The task was to identify, among 14 crystals that contain titanium, a crystal with a formation energy of -1.073 eV/atom ± 0.100 eV/atom. I calculated candidates one by one using r2SCAN in the unnamed plane-wave code. The table below gives the volume per atom of each candidate, taken from earlier calculations.

```
candidate   structure  volume per atom (Å³)
Mg2ZrTiO6      P4/mmm                12.418
ZrTi2Pb3O9         Pm                13.550
Ti2Pt2SiGe        R3m                17.176
TiAlPt2        P4/mmm                14.769
TiPt2Mo5        P-4m2                15.526
TiTaO4          P-4m2                10.255
TiSnPb2O6        Pmm2                13.241
Ti2NbWSi4        Pmm2                15.119
HfTiO4           Pmmn                10.473
SrTi2PbO6        P4mm                12.187
ZrTiGe2O6        I4mm                13.457
La2TiFeS6       Fm-3m                19.625
BaSr2Ti3O9      P-3m1                12.205
TiNb3Ru5Mo         Pm                15.300
```

For crystals that contain titanium, earlier results show that a larger volume per atom mostly goes with a higher formation energy, and I choose the next candidate on that basis. Starting candidate: Mg2ZrTiO6, result -2.714 eV/atom. To bring the value up, I picked TiPt2Mo5, with a larger volume per atom (15.526 Å³), and got -0.245 eV/atom. A straight line through the last two results puts the target at a volume per atom of about 14.484 Å³. Of the remaining candidates, TiAlPt2 comes nearest (14.769 Å³), and it gave -1.027 eV/atom. This crystal is the one I was looking for.